# Finding the biaxial strain in the (001) plane that gives Nb3Mo3C4 (P4mm) the wanted in-plane stress

Which biaxial strain in the (001) plane gives Nb3Mo3C4 (P4mm) an in-plane stress of 3.809 GPa, within 0.900 GPa? Calculations with MACE-MPA-0 in MACE settle this. The workflow accepts only -1.6, -0.8, +0.8 and +1.6 % as settings, so the answer has to come from this list.

At -0.8 %, the first calculation yields -4.712 GPa. So far the result is too low. We know that more stretching needs more tensile stress, so the next run uses +0.8 % and gives 4.413 GPa. The result falls within the tolerance, and we stop after two runs. Interpolating between the runs, exactly 3.809 GPa lies at about +0.694 %.